We want the strain along [11-20] under uniaxial stress at which the volume per atom of ZnS (P6_3mc) comes to 19.190 Å³, give or take 0.006 Å³, and we are finding it with PBEsol in VASP 6.6.1. For now, the set of settings we can run is limited to -1.5, -1, -0.5 and 0 %.

The first run, at 0 %, gives 19.238 Å³. So far the result is too high. Since stretching a crystal usually gives it more volume, we moved to −1 % next, and that gave 19.159 Å³.

A straight line through the last two runs reaches the target at about −0.61 %. The nearest setting we can use is −0.5 %, which gives 19.191 Å³. We are now within the tolerance of the target, so no further runs are needed. In total the search took three runs.